For Eu2Al3Ga (R-3m), the aim is a density of 6.31 g/cm³ within 0.01 g/cm³. The biaxial strain in the (0001) plane is varied, and each setting is calculated with PBEsol in VASP 6.6.1. Only the settings -2.25, -1.5, -0.75 and 0 % were available for the runs.

At 0 %, the starting point, the result is 6.10 g/cm³. Because stretching a crystal usually lowers its density, a result that is too low tells us which side of the range to try next. We therefore choose -0.75 % and obtain 6.17 g/cm³. From a straight line through the latest two values, the target falls at roughly -2.25 %. Running the nearest setting, -2.25 %, gives 6.31 g/cm³. This is within the tolerance, and the search ends with three runs in total.